# Searching among films with (10-10) faces for a crystal with a prescribed maximum atomic spin moment

Which of 11 films with (10-10) faces has a maximum atomic spin moment of 0.5 μB, to within 0.1 μB? To answer this, the maximum atomic spin moment is calculated candidate by candidate with PBEsol, using the unnamed code. The table below gives, for each candidate, the mean nearest-neighbour distance obtained in earlier calculations.

| candidate | crystal structure | film | mean nearest-neighbour distance (Å) |
|---|---|---|---|
| FePd(10-10) | R-3m | 6.2 Å | 2.51 |
| TiCrSb2(10-10) | – | 14 Å, Sb at the surface | 2.70 |
| Co2Rh(10-10) | P-3m1 | 8.9 Å | 2.44 |
| Ba2TiMnSe5S(10-10) | – | 12 Å, S at the surface | 2.57 |
| Co3Ni2Ir(10-10) | P-3m1 | 8.8 Å | 2.41 |
| EuIn2Bi2(10-10) | P-3m1 | 9.2 Å | 3.05 |
| Ni(10-10) | hcp | 16.9 Å | 2.42 |
| Ni2Cu7(10-10) | P-31m | 3.7 Å | 2.38 |
| CdCoO2(10-10) | R-3m | 4.4 Å | 1.97 |
| RbKRhF6(10-10) | – | 10 Å, Rb at the surface | 2.11 |
| FeRu4(10-10) | – | 12 Å, Fe at the surface | 2.57 |

In earlier results for films with (10-10) faces, those with a larger mean nearest-neighbour distance have mostly shown a larger maximum atomic spin moment too, and the selection of candidates relies on this.

For Ba2TiMnSe5S(10-10), with which the search opens, the result is 2.6 μB. The result is above the target, so we continue with RbKRhF6(10-10), a candidate with a smaller mean nearest-neighbour distance (2.11 Å), and obtain 0.5 μB. Since the value falls inside the tolerance, the search ends here with this crystal as the one sought.